We searched for the share of Ti replaced by Hf that brought the longitudinal speed of sound of TiB2 (P6/mmm) to 9.7 km/s, within 0.2 km/s, using PBEsol calculations in VASP. The available settings were 0, 25, 50, 75 and 100 %, and no runs were made at other values.

A first run was made at 0 %. It gave 11.7 km/s.

The opening run sat at one end of the range of settings, and its result was too high. That left settings on one side only, and the run at 25 % that followed gave 9.7 km/s.

The value fell within the tolerance around the target of 9.7 km/s, which ended the search.